The question is which strain along [110] under uniaxial stress gives AlInP2 (P-4m2) a uniaxial stress of 0.3 GPa, allowing a deviation of 0.1 GPa. I answer it with tblite 0.8.0, at the GFN1-xTB level. Only the settings -1, -0.5, +0.5 and +1 % are open to calculation.

The first run, at -1 %, gives -0.6 GPa.

The value so far is too low. Since more stretching needs more tensile stress, I move to +0.5 %, which gives 0.3 GPa.

This is within the tolerance, so I stop here.